Among 14 crystals that contain magnesium, I searched for one with a density of 4.7 g/cm³, to within 0.3 g/cm³, calculating candidates one by one with PET-OMAD-S in UPET 0.3.1.

The candidates and their mean atomic masses, which are already known:

```
candidate,structure,mean atomic mass (u)
MgZn5Te2S4,P3m1,61.2
Mg4CdAg5,P4/mmm,74.9
MgS,P6_3mc,28.2
MgSiAs2,P3m1,50.6
MgCd5SeS5,P3m1,68.8
LiMgPdSb,F-43m,64.9
MgZn4GaOs2,R-3m,92.0
MgHgTe2,I-42d,120.0
MgZnCd8Se10,Pm,88.9
MgHf2Nb,Pmm2,118.5
MgHf2B6,R-3m,49.6
Mg2CuAsP,P3m1,43.6
Mg6AsP2Br3,R32,43.5
MgBeTe4,P2_1/c,90.6
```

In earlier results for crystals that contain magnesium, the mean atomic mass and the density mostly rise together, with a higher mean atomic mass usually meaning a higher density. This guides my choice. Starting with Mg6AsP2Br3, I obtain a density of 2.9 g/cm³. The value falls short, so the next candidate is LiMgPdSb, with the higher mean atomic mass of 64.9 u. I get 6.4 g/cm³. Going by a straight line through the last two results, the target lies near a mean atomic mass of 54.5 u. The closest remaining candidate is MgSiAs2, at 50.6 u, which gives 3.5 g/cm³. The last two results define a straight line that reaches the target at a mean atomic mass of about 56.5 u. Of the candidates not yet calculated, MgZn5Te2S4 (61.2 u) is closest, and its result is 4.5 g/cm³. I stopped here, since this crystal fits the target of 4.7 g/cm³.